Which of 10 crystals of space group R3m has a transverse speed of sound of 2.43 km/s, within 0.08 km/s? We calculated the transverse speed of sound with PBEsol in the unnamed code, one candidate at a time.

Earlier calculations give the mean nearest-neighbour distance of every candidate. These values are listed below.

| candidate | mean nearest-neighbour distance (Å) |
|---|---|
| Si3Sn | 2.43 |
| NbAlC | 2.09 |
| GaMo2C | 2.26 |
| AlGa3Sb3P | 2.50 |
| Ga5SbAsP3 | 2.40 |
| ZrNbMoC2 | 2.18 |
| Ga2In5As7 | 2.56 |
| In5Sb3P2 | 2.66 |
| Zn3Hg2SeS4 | 2.39 |
| ZnAl4As4Se | 2.43 |

Earlier results for crystals of space group R3m show that those with a larger mean nearest-neighbour distance mostly have a lower transverse speed of sound. We used this to guide the choice.

1. We began with ZnAl4As4Se, which gives 3.04 km/s.
2. To lower the result, we chose Ga2In5As7, whose mean nearest-neighbour distance is larger (2.56 Å). This gives 2.28 km/s.
3. The linear estimate for the mean nearest-neighbour distance is 2.53 Å. Among those left, AlGa3Sb3P is closest, at 2.50 Å. Its value is 2.59 km/s.

The search ends here with no result. The mean nearest-neighbour distance sought lies between 2.50 Å and 2.56 Å, as follows from the computed values and the search rule. None of the uncomputed candidates falls in this window. The closest result remains that of Ga2In5As7, at 2.28 km/s, against a target of 2.43 km/s.